Finding the biaxial strain in the (10-10) plane that gives SiGe (P-6m2) a chosen mean nearest-neighbour distance

We want the biaxial strain in the (10-10) plane at which SiGe (P-6m2) has a mean nearest-neighbour distance of 2.357 Å, within 0.001 Å. To find it, runs are made with r2SCAN in VASP. Calculations can be run only at the following settings: -1.5, -1, -0.5 and 0 %.

We begin at 0 %, which gives 2.380 Å.

The current value is too high. It is known that stretching a crystal usually moves its atoms apart, so the appropriate next step is -1 %, for which the value is 2.365 Å.

The last two points, joined by a straight line, reach the target at about -1.53 %. The closest available setting, -1.5 %, gives 2.357 Å.

That is close enough to the target to count, and the search ends here.